This search looks for the pressure that brings the lattice parameter c of Si7Sn9 (P3m1) to 28.381 Å within 0.030 Å. All runs use MACE-MPA-0 in MACE. The available settings are 0, 2, 4 and 6 GPa, and runs at settings in between are not possible.

The first run, at 2 GPa, gives 28.573 Å. So far the result is too high. It is known that pressure usually shortens the lattice parameters. Following this, the search moves to 4 GPa and obtains 28.365 Å. With this result inside the tolerance, no further runs are needed.